**Which of the films that contain silicon has the wanted work function?**

Here it is shown how one of 10 films that contain silicon can be found with a work function within 0.02 eV of 5.36 eV. Each calculation is made with PBEsol in GPAW and covers a single candidate. The table below gives the mean nearest-neighbour distance for each candidate, as obtained in earlier calculations.

| candidate | crystal structure | film | mean nearest-neighbour distance (Å) |
|---|---|---|---|
| Ti2Si3Ge(001) | P2/c | 4.3 Å | 2.4927 |
| Ti2SiGe(11-20) | P-6m2 | 3.5 Å | 2.4817 |
| NiSi2(111) | fluorite | 12.4 Å | 2.3188 |
| WSiGe(010) | Pmmn | 4.0 Å | 2.5659 |
| Ta2Si(101) | I4/mcm | 3.9 Å | 2.5791 |
| MoSi2C3(010) | Imm2 | 4.8 Å | 1.8212 |
| Ni3Cu2Si4(111) | – | 9 Å, Cu at the surface | 2.2458 |
| Zr3Ru2WSi3(010) | Amm2 | 17.7 Å | 2.5568 |
| MoSi2(001) | – | 8 Å, Si at the surface | 2.5237 |
| ZrTiSi2Ge2(100) | C2 | 6.6 Å | 2.6030 |

Earlier results for films that contain silicon show that those with a larger mean nearest-neighbour distance mostly have a smaller work function. This is used to guide the choice of the next candidate. A value of 4.20 eV is obtained for Ta2Si(101), the first candidate. The result lies below the target. For this reason MoSi2C3(010) is taken next, as its mean nearest-neighbour distance is smaller (1.8212 Å). A value of 5.35 eV is obtained. The crystal that was sought has thus been found.